## The density of crystals of three elements: a screening study

The search covers 10 crystals of three elements, with a target density of 5.76 g/cm³ and a tolerance of 0.20 g/cm³. The density of one candidate at a time is calculated with CHGNet 0.3.0 in the chgnet package. The table below gives the known mean atomic mass of each candidate.

```json
[
  {"candidate": "Mg3ZnS4", "structure": "P-43m", "mean atomic mass (u)": 33.3},
  {"candidate": "SiGe3O8", "structure": "C2", "mean atomic mass (u)": 31.2},
  {"candidate": "TiVO4", "structure": "P-42_1m", "mean atomic mass (u)": 27.1},
  {"candidate": "AlInAs2", "structure": "R3m", "mean atomic mass (u)": 72.9},
  {"candidate": "SrHfO3", "structure": "Imma", "mean atomic mass (u)": 62.8},
  {"candidate": "TiWO5", "structure": "Pmma", "mean atomic mass (u)": 44.5},
  {"candidate": "GeSnSe2", "structure": "R-3m", "mean atomic mass (u)": 87.3},
  {"candidate": "GaNi6Ge", "structure": "P4/mmm", "mean atomic mass (u)": 61.8},
  {"candidate": "ZrGeO4", "structure": "Pmn2_1", "mean atomic mass (u)": 38.0},
  {"candidate": "ZrHfO4", "structure": "P2_1", "mean atomic mass (u)": 55.6}
]
```

Among crystals of three elements, those with a higher mean atomic mass have mostly had a higher density in earlier results, and the search uses this as a guide.

1. First, AlInAs2 is calculated. Its density is 4.61 g/cm³.
2. This is below the target, so the next candidate has a higher mean atomic mass: GeSnSe2, with a mean atomic mass of 87.3 u. It gives 5.77 g/cm³.

The result agrees with the target of 5.76 g/cm³ within the tolerance. The search ends with this crystal.